Crystals that contain zinc: picking a crystal with the desired formation energy

There are 13 crystals that contain zinc to choose from, and the goal is a formation energy of -1.5460 eV/atom within 0.0600 eV/atom. Candidates are calculated in turn with PBE in Quantum ESPRESSO 7.5.

Every candidate has a known mean atomic mass, shown in the following table.

| candidate | mean atomic mass (u) |
|---|---|
| Zn2CdSe3 (Cc) | 80.01 |
| ZnCuO2 (F-43m) | 40.23 |
| ZnNiCuPt (Pmm2) | 95.67 |
| MgZn3Cd2O6 (P3m1) | 45.10 |
| ZnHg4Te5 (I-4m2) | 150.57 |
| Zn2CdCu2O5 (R3m) | 45.03 |
| ZnGa4CdO8 (C2/m) | 41.76 |
| ZnAl3FeNi3 (P4mm) | 47.28 |
| Zn3Cd2TeS4 (R3m) | 67.68 |
| Zn3CdO4 (P3m1) | 46.57 |
| CaZnCd2O4 (Cm) | 49.28 |
| LiZnF3 (Cmcm) | 25.86 |
| ZrZn2 (cubic Laves) | 73.99 |

Earlier results for crystals that contain zinc show that those with a higher mean atomic mass mostly have a higher formation energy. That guides the choice of the next candidate.

Starting with ZrZn2, the calculated formation energy is -0.2851 eV/atom.

To bring the value down, the next candidate has a lower mean atomic mass: LiZnF3 (25.86 u). The result is -2.4922 eV/atom.

The straight line through the two most recent results crosses the target at a mean atomic mass of about 46.49 u. Zn3CdO4, at 46.57 u, is the closest candidate left and gives -1.2763 eV/atom.

From the last two results, the linear estimate is a mean atomic mass of about 41.98 u. Among those left, ZnGa4CdO8 is nearest with 41.76 u. It gives -1.5797 eV/atom.

This is close enough to -1.5460 eV/atom, and the search ends here after four runs.